This search runs through 8 crystals that contain indium, one calculation at a time, until one has a band gap of 0.936 eV, within 0.040 eV. All calculations use LDA in CP2K. The atomic positions and cell shapes come from an earlier relaxation with PBEsol, a different method from the one used for the values themselves. The following table shows the mean atomic mass of each candidate, a property available before the search begins.

```
candidate	structure	mean atomic mass (u)
AlIn2Sb2As	P3m1	95.8
Na2In2Se3S	Cm	68.1
AlGaIn2Sb4	Pm	101.7
Ga3InN4	P-4m2	47.5
AlIn2N3	Cmc2_1	49.8
InN	wurtzite	64.4
ScAl2InO6	R3	31.0
ZrInAgTe3	P2_1/m	116.1
```

The choice of candidates is guided by what earlier results show for crystals that contain indium: a higher mean atomic mass usually comes with a smaller band gap.

We start with ZrInAgTe3. Its band gap is 0.000 eV.

The last result lies below the target, which calls for a lower mean atomic mass. The candidate AlGaIn2Sb4, at 101.7 u, yields 0.000 eV.

Since the value falls short, the search moves to Na2In2Se3S, whose mean atomic mass of 68.1 u is lower. It gives 0.956 eV.

The target of 0.936 eV has now been reached closely enough, and this crystal ends the search after three runs.